**Matching a set minimum direct gap within sheets that contain tellurium**

Target: a minimum direct gap of 0.820 eV, give or take 0.050 eV. Candidates: 12 sheets that contain tellurium. Method: LDA in VASP, one crystal per run.

For every candidate, the mean nearest-neighbour distance is available from earlier calculations. They are listed below.

| candidate | form | mean nearest-neighbour distance (Å) |
|---|---|---|
| Ga4TeSe2S | single layer | 2.41 |
| BiTeCl | single layer | 2.93 |
| InSbTe2Se | single layer | 2.90 |
| YTeCl | single layer | 2.83 |
| GeBi2Te4 | 2 layers | 3.00 |
| ScSnSbTe4 | single layer | 2.95 |
| Al3TeSeS | single layer | 2.41 |
| Sb2Te3 | 3 layers | 3.01 |
| Bi2Te2S | 2 layers | 2.98 |
| In2TeSe | 2 layers | 2.71 |
| GaTe | 3 layers | 2.52 |
| BiSb3Te6 | single layer | 3.00 |

Earlier results for sheets that contain tellurium show that those with a larger mean nearest-neighbour distance mostly have a smaller minimum direct gap. That guides the choice here.

1. The first crystal calculated is Al3TeSeS. Result: 1.746 eV.
2. Too high, so we go to a larger mean nearest-neighbour distance: In2TeSe (2.71 Å), which gives 0.827 eV.

That fits, so the search stops with this crystal after two runs.